**Dependence of the density of AgAuTe4 (P2/c) on the biaxial strain in the (100) plane**

For AgAuTe4 (P2/c), the biaxial strain in the (100) plane is varied until the calculated density equals 8.710 g/cm³ within 0.030 g/cm³. All runs use PBEsol in VASP 6.6.1. Calculations are available only at the settings -4.5, -3, -1.5 and 0 %.

The initial run is made at 0 % and gives 8.389 g/cm³. At this stage the value was too low. It is known that stretching a crystal usually lowers its density. The search therefore turned to -3 %, and the result was 8.727 g/cm³. At -3 %, the value of 8.727 g/cm³ lies within the tolerance, so -3 % is the answer. In total, two runs were needed.